The question here is at which pressure the volume per atom of GaSbTe2Se (R3m) reaches 27.278 Å³, within 0.100 Å³. I answered it with rev-vdW-DF2 calculations in Quantum ESPRESSO. I should say that runs are possible at 0, 1, 2 and 4 GPa and at nothing in between.

The first run, at 0 GPa, gave 28.117 Å³. Up to now the value is too high. It is known that pressure lowers the volume per atom. Following that, the search moves on to 1 GPa, where the result is 27.310 Å³. That meets the target within the tolerance, so there was no need to go further. In all, the search used two runs.